Which of 11 crystals that contain aluminium has a formation energy of -0.3426 eV/atom, to within 0.0300 eV/atom? To answer this, the formation energy is calculated for individual candidates in turn, using PBEsol in VASP 6.6.1.

The mean atomic mass of each candidate is already known and is listed below.

```json
[
  {"candidate": "Y3AlInN5", "structure": "Imm2", "mean atomic mass (u)": 48},
  {"candidate": "Al2In5Sb2As5", "structure": "R3m", "mean atomic mass (u)": 89},
  {"candidate": "Al4SbAs2N", "structure": "Pmm2", "mean atomic mass (u)": 49},
  {"candidate": "BaAlPt", "structure": "P-6m2", "mean atomic mass (u)": 120},
  {"candidate": "Zn3Al2Si3N8", "structure": "Pm", "mean atomic mass (u)": 28},
  {"candidate": "GaAlN2", "structure": "P-6m2", "mean atomic mass (u)": 31},
  {"candidate": "Al3RhRu2", "structure": "Cmmm", "mean atomic mass (u)": 64},
  {"candidate": "BaAlGa", "structure": "P-6m2", "mean atomic mass (u)": 78},
  {"candidate": "AlGaIn2S5O", "structure": "Cm", "mean atomic mass (u)": 50},
  {"candidate": "InAlN2", "structure": "P-6m2", "mean atomic mass (u)": 42},
  {"candidate": "AlPb2PS6", "structure": "Fm-3m", "mean atomic mass (u)": 66}
]
```

Among crystals that contain aluminium, a higher mean atomic mass has in earlier results mostly gone with a higher formation energy. The choice of candidates is guided accordingly.

A first calculation, for Al3RhRu2, gives -0.8086 eV/atom.

To raise the result, the next crystal has a higher mean atomic mass: Al2In5Sb2As5, at 89 u. Its calculation gives -0.1774 eV/atom.

Using a linear estimate from the last two results, the target corresponds to a mean atomic mass of about 82 u. BaAlGa is closest with 78 u, and its calculation yields -0.3525 eV/atom.

The crystal sought has thus been found after three runs.